**Finding the pressure that gives SrTa2Bi2O9 (I4/mmm) its wanted minimum direct gap**

At which pressure does the minimum direct gap of SrTa2Bi2O9 (I4/mmm) reach 2.630 eV, within 0.008 eV? Calculations with PBEsol in Quantum ESPRESSO answer this. Only the settings 0, 2, 4 and 6 GPa are available for a run, and the search stays within them.

At 0 GPa, the first calculation yields 2.649 eV. The search starts at the end of the available range, but the value there is too high. As a result, every remaining candidate lies on one side, and 4 GPa comes next. It yields 2.515 eV. Between 0 GPa and 4 GPa the value crosses the target, so we calculate at 2 GPa next and find 2.630 eV. That is close enough to the target of 2.630 eV, and the search ends here.